Using PBE in VASP 6.6.1, we search for the pressure at which the lattice parameter c of Al2AsP (R3m) equals 19.21 Å within 0.03 Å. Runs are possible only at 0, 2, 4 and 8 GPa.

The first result, at 0 GPa, is 19.46 Å. So far the result is too high, and pressure usually shortens the lattice parameters. The search therefore moves to 2 GPa, giving 19.30 Å. A straight line through the last two results meets the target at about 3.1 GPa, so we run at the nearest available setting, 4 GPa, and get 19.15 Å. The target of 19.21 Å lies between the results for 2 GPa and 4 GPa, which are neighbouring settings, but neither result is within tolerance. The closest is 4 GPa, with 19.15 Å. A straight line between the two results reaches the target at about 3.2 GPa.